Screening crystals that contain zinc for a target effective hole mass

We look for a crystal among 11 crystals that contain zinc whose effective hole mass is 0.78 mₑ, to within 0.02 mₑ. Each candidate is calculated in turn, using r2SCAN in GPAW. The minimum direct gap of each candidate is known from earlier calculations. The values are listed below.

| candidate | structure | minimum direct gap (eV) |
|---|---|---|
| Zn3PbSe2S2 | Cmm2 | 2.04 |
| MgZnCd2S4 | Cm | 2.14 |
| ZnO | wurtzite | 1.24 |
| Zn6Se5S | Cm | 1.93 |
| MgZn3Se3S | Pm | 2.18 |
| ZnHgS2 | P6_3mc | 0.84 |
| Zn3Cd3Te5S | P3m1 | 0.92 |
| Mg3Zn5O8 | Pm | 2.10 |
| CaZn3O4 | Amm2 | 1.66 |
| ZnTe | P3m1 | 1.87 |
| ZnCdO2 | P-4m2 | 0.34 |

The choice of candidates follows a trend seen in earlier results for crystals that contain zinc. In these, a larger minimum direct gap usually comes with a larger effective hole mass.

1. The calculation for Zn3Cd3Te5S comes first. It yields 0.29 mₑ.
2. The target is higher than this result. A candidate with a larger minimum direct gap is therefore chosen. Mg3Zn5O8, at 2.10 eV, gives 0.97 mₑ.
3. From a linear estimate through the last two points, the target lies at a minimum direct gap of about 1.77 eV. ZnTe, at 1.87 eV, comes closest and returns 0.24 mₑ.
4. A straight line through the last two results puts the target at a minimum direct gap of about 2.04 eV. Of the crystals left, Zn3PbSe2S2 comes nearest with 2.04 eV, and it gives 0.77 mₑ.

This is the crystal that was looked for. No further candidates need to be checked.